The goal here is to find the pressure at which Li2Se (antifluorite) has a mean nearest-neighbour distance of 2.5411 Å, within 0.0060 Å. We answer this with PW91, using VASP. The runs can only be made at the following settings: 0, 1.5, 3 and 6 GPa.

At 6 GPa, the first run gives a value of 2.4894 Å. We know that pressure usually brings the atoms closer together. With the current value too low, this points to 1.5 GPa as the next setting, which gives 2.5696 Å.

From the last two runs, a linear estimate gives about 3.1 GPa. The run at 3 GPa, the nearest setting available, yields 2.5394 Å. This meets the tolerance, and the search finishes.